The task is to identify which of 13 crystals of space group R-3m that contain phosphorus reaches a longitudinal speed of sound of 5.1 km/s within 0.1 km/s. Calculations with PET-OMat-S in UPET treat one candidate at a time. The following table reports the mean nearest-neighbour distance of each candidate from earlier calculations.

<table>
<tr><th>candidate</th><th>mean nearest-neighbour distance (Å)</th></tr>
<tr><td>Sc2BiP</td><td>2.74</td></tr>
<tr><td>Al2PN</td><td>2.23</td></tr>
<tr><td>Ca2PBr</td><td>2.93</td></tr>
<tr><td>Sn2PN</td><td>2.57</td></tr>
<tr><td>CuPTe2</td><td>2.79</td></tr>
<tr><td>CaP2C</td><td>1.98</td></tr>
<tr><td>AuPO2</td><td>2.09</td></tr>
<tr><td>In2AsP</td><td>2.80</td></tr>
<tr><td>K2PbP3</td><td>3.11</td></tr>
<tr><td>K4SnP2</td><td>3.03</td></tr>
<tr><td>Ta2Nb2WP5</td><td>2.49</td></tr>
<tr><td>K4CuP2</td><td>2.84</td></tr>
<tr><td>Al2AsP</td><td>2.57</td></tr>
</table>

Among crystals of space group R-3m that contain phosphorus, a larger mean nearest-neighbour distance mostly goes with a smaller value of longitudinal speed of sound, according to earlier results. The search makes use of this.

First, K4SnP2 is calculated, giving a longitudinal speed of sound of 3.3 km/s. To raise the value, the next candidate is Ta2Nb2WP5, with a smaller mean nearest-neighbour distance of 2.49 Å. Its result is 5.1 km/s. With this result the search for a crystal matching 5.1 km/s is complete.